**Selecting one of the crystals of two elements by its mean nearest-neighbour distance**

Among 8 crystals of two elements, I looked for one with a mean nearest-neighbour distance of 2.50 Å (within 0.05 Å), calculating candidates one by one with SevenNet-0 in SevenNet.

The mean atomic mass is already known for all candidates:

| candidate | structure | mean atomic mass (u) |
|---|---|---|
| TiGe | P6_3/mmc | 60.2 |
| PbBr2 | rutile | 122.3 |
| BaSi2 | P6/mmm | 64.5 |
| GeO2 | Fddd | 34.9 |
| CoNi | R-3m | 58.8 |
| NiCu | Cmmm | 61.1 |
| GeO2 | rutile | 34.9 |
| InHg | R-3m | 157.7 |

Earlier results for crystals of two elements show that those with a higher mean atomic mass mostly also have a larger mean nearest-neighbour distance, and this is used to guide the choice of candidates.

Starting with BaSi2, the result is 2.78 Å. That is too high, so the next candidate should have a lower mean atomic mass: GeO2 (rutile), at 34.9 u. It gave 1.90 Å. A linear estimate from the last two results points to a mean atomic mass near 55.1 u. The closest remaining candidate is CoNi, at 58.8 u, which gives 2.47 Å. That matches the target of 2.50 Å, so this crystal is the one looked for.